The search covers 9 crystals that contain tin, with the goal of an elastic constant C12 of 73.11 GPa within 2.00 GPa. One candidate at a time is calculated with PET-OMat-S+D3(BJ), run in UPET. The table below gives the formation energy of each candidate, taken from earlier calculations.

```
candidate   structure  formation energy (eV/atom)
Si3SnC4          P3m1                      0.0788
TiSn2Se5S        P3m1                     -0.6173
SnPbI6             R3                     -0.7627
PtSn2SeS5        P3m1                     -0.4783
SnPbCl6            R3                     -1.3253
ZrSn3Se8        P-3m1                     -0.5766
Cs2SnPbCl6       P4/m                     -1.7665
Ge3Sn3N8           R3                      0.0520
SnPbBr6            R3                     -1.0417
```

The search is guided by a trend seen in earlier results for crystals that contain tin, where a higher formation energy mostly comes with a higher elastic constant C12.

Starting with Si3SnC4, we obtain 88.26 GPa. The value is above the target. The next candidate therefore has a lower formation energy: Ge3Sn3N8, at 0.0520 eV/atom, gives 74.02 GPa. This is the crystal the search was looking for, so no further candidates need to be checked.